The question is which biaxial strain in its plane gives MgSnP2S6 (single layer) a mean nearest-neighbour distance of 2.1883 Å, with a tolerance of 0.0009 Å. Runs with PBEsol in Quantum ESPRESSO settle it. The calculations cover only the settings -1.6, -0.8, 0, +0.8 and +1.6 %.

The first run, at +1.6 %, gives 2.1926 Å.

So far the value is too high. Given that stretching a crystal usually moves its atoms apart, the search turns to 0 %, where the calculation yields 2.1841 Å.

A straight line through the two latest runs meets the target near +0.79 %. The closest setting on offer is +0.8 %. It returns 2.1883 Å.

Here the result reaches the target of 2.1883 Å within the tolerance, and the search ends.